A transverse speed of sound of 2.61 km/s, within 0.04 km/s, is the target for a search among 14 crystals that contain aluminium. The calculations use GFN1-xTB in tblite, one candidate after another. The table lists the known mean atomic mass of every candidate.

| candidate | mean atomic mass (u) |
|---|---|
| Al3Ga2InP6 (Cm) | 43 |
| Al4GaAs5 (I-4) | 55 |
| Al4Ga4As3P5 (Cm) | 48 |
| Al6SbAsP4 (C222) | 40 |
| Al3AsP2 (I-4m2) | 36 |
| Al5As4P (Imm2) | 47 |
| AlGa2P3 (I-4m2) | 43 |
| Al3BAs2P2 (Pm) | 38 |
| AlB4As4N (R3m) | 38 |
| AlGa2In3P6 (P3m1) | 58 |
| Al5As2P3 (C2) | 38 |
| Al4As3P (I-42m) | 45 |
| Al5Ga2InAs6P2 (Pm) | 56 |
| AlGa3In2As3P3 (Cm) | 65 |

The search is guided by a trend seen in earlier results for crystals that contain aluminium: where the mean atomic mass is higher, the transverse speed of sound is mostly lower.

First comes Al4Ga4As3P5. Its transverse speed of sound is 3.10 km/s. Since the value lies above the target, Al4GaAs5 is chosen next for its higher mean atomic mass of 55 u. It yields 2.61 km/s. Its result meets the target of 2.61 km/s within the tolerance, and the search among the crystals ends.